### Finding the biaxial strain in the (001) plane that gives CsCl (rock salt) the wanted minimum direct gap

Our goal here: a minimum direct gap of 4.93 eV for CsCl (rock salt), within 0.01 eV, by choosing the right biaxial strain in the (001) plane. All runs are done with PBEsol in VASP 6.6.1. Runs can only be done at the following settings: -2, -1, 0, +1 and +2 %.

The first run, at -1 %, gives 4.96 eV.

The value is above the target, but from a single run we cannot tell the direction. A second run at +1 % gives 4.86 eV.

Drawing a straight line through the last two results, the target lies near -0.4 %. The nearest available setting, 0 %, gives 4.93 eV.

This value is close enough to the target, and we stop after three runs.